# Choosing among crystals of four elements to match a set minimum direct gap

Which of 17 crystals of four elements has a minimum direct gap of 2.59 eV, to within 0.10 eV? Calculations with B3LYP in the unnamed plane-wave code, one candidate at a time, answer this. Structures were not relaxed in these runs but taken from a prior relaxation with PBEsol.

For every candidate, the mean atomic mass is known in advance and is listed below.

| candidate | mean atomic mass (u) |
|---|---|
| Ga2In3As2P3 (R3m) | 72.67 |
| Li2VBiO6 (R3) | 36.98 |
| MgGaInO4 (R3m) | 38.98 |
| Hf2SiGeO8 (Cmm2) | 48.81 |
| Sr2TiGeO6 (Fm-3m) | 39.17 |
| Sc2AlInN4 (Cm) | 35.97 |
| LaNb2AgO7 (I-4m2) | 49.51 |
| ScAl2InN4 (P3m1) | 33.72 |
| SrCaTi2O6 (I-42m) | 31.94 |
| Rb2CuAuO2 (C2/m) | 77.24 |
| YScInN3 (P3m1) | 48.45 |
| Cd3HgTe3S (Pmm2) | 119.08 |
| Y2Al2InN5 (R3m) | 41.66 |
| CdPb3Te2Se2 (R3m) | 143.39 |
| Zn3HgTe3S (Pmm2) | 101.45 |
| YSc3InN5 (I4mm) | 40.86 |
| AlGaInSb3 (Imm2) | 96.13 |

For crystals of four elements, previous results suggest that the minimum direct gap is usually smaller when the mean atomic mass is higher. This steers the search. We start with Y2Al2InN5, which gives 2.81 eV. This is above the target, so we move to a crystal with a higher mean atomic mass, namely YScInN3 (48.45 u), which gives 3.62 eV. The result for YScInN3 has moved away from the target, against the rule of thumb, so the mean atomic mass is clearly not all that counts. The search continues. Since the value is too high, a crystal with a higher mean atomic mass comes next. That is Rb2CuAuO2, at 77.24 u, and it yields 2.65 eV. The calculation for Rb2CuAuO2 gives 2.65 eV, which meets the target, so the search ends here after three runs.